Looking among 11 crystals of space group Pm for a maximum zone-centre phonon frequency without LO shift of 637 cm⁻¹ within 30 cm⁻¹. Maximum zone-centre phonon frequency without LO shift is calculated for one candidate at a time, with PET-MAD-S 1.6 in UPET. The table gives the mean nearest-neighbour distance of each candidate, taken from earlier calculations.

| candidate | mean nearest-neighbour distance (Å) |
|---|---|
| Ga8Sb2As3P3 | 2.42 |
| Hf2GeN4 | 1.94 |
| GaAuAsP | 2.38 |
| ZrVSiGe | 2.53 |
| Zr3WSi4 | 2.54 |
| Si11Sn5 | 2.44 |
| Si5GeN8 | 1.74 |
| ScGe4Bi3Te10 | 2.84 |
| TiNb5W2C4 | 2.15 |
| Ge3Sn3N8 | 1.89 |
| Ge5SnTe6 | 2.84 |

Earlier results for crystals of space group Pm show that those with a larger mean nearest-neighbour distance mostly have a lower maximum zone-centre phonon frequency without LO shift. This guides the choice.

The first candidate, Ga8Sb2As3P3, gives 360 cm⁻¹. The result is too low, so TiNb5W2C4 follows, its mean nearest-neighbour distance smaller at 2.15 Å. Result 648 cm⁻¹. That meets the target. The search ends with this crystal after two runs.